### Target lattice parameter a of H4C8N (P-1) and the corresponding pressure

This memo sets out a search for the pressure giving H4C8N (P-1) a lattice parameter a of 3.50 Å within 0.02 Å, using HSE06+D3 calculations in VASP 6.6.1. Runs are limited to 0, 1, 2, 3 and 4 GPa, and no intermediate settings are available.

Starting at 0 GPa, the value obtained is 3.87 Å. The result stands too high, and pressure usually shortens the lattice parameters. On that basis 1 GPa is chosen next and gives 3.72 Å. On a linear estimate the target lies at roughly 2.5 GPa, so the next run was at 2 GPa. It gives 3.63 Å. The last two runs, joined by a straight line, point to about 3.4 GPa. The run at 3 GPa, the nearest available, gives 3.56 Å. A straight line through the last two runs reaches the target at about 3.9 GPa. The nearest available setting is 4 GPa, which gives 3.50 Å. That lies within tolerance, and no further runs are needed.